The question is which biaxial strain in the (001) plane brings the Fermi velocity of MnNi3 (Cu3Au type) to 2.593 ×10⁵ m/s, within 0.004 ×10⁵ m/s. Calculations with LDA in CP2K 2026.2 answer it. Before these calculations, each structure was relaxed with PBE. The available settings are -2.25, -1.5, -0.75 and 0 %. No others can be run.

The first run, at 0 %, gives 2.626 ×10⁵ m/s. The first setting lay at the edge of the range. The resulting value was too high. The search could only continue in one direction. It continued with -1.5 %. The value there is 2.593 ×10⁵ m/s. The value falls inside the tolerance. The search took two runs in all.